## Target minimum direct gap of Mo3TeS5 (single layer): search over biaxial strain in its plane

Sought: the biaxial strain in its plane at which Mo3TeS5 (single layer) has a minimum direct gap of 1.59 eV, within 0.01 eV. Calculated with PBEsol in GPAW. The available settings are limited to 0, +0.5, +1 and +2 %.

A first run at 0 % yields 1.68 eV. Because the first run, at the end of the range, already came out too high, the search moves to the remaining side and continues with +1 %: 1.55 eV. A straight line through the last two runs reaches the target at about +0.69 %. The nearest available setting, +0.5 %, gives 1.62 eV. The search ends without a match. The results for +0.5 % and +1 %, which are neighbours, bracket 1.59 eV, yet both fall outside the tolerance. The closest is +0.5 % at 1.62 eV, and linear interpolation puts the target near +0.71 %.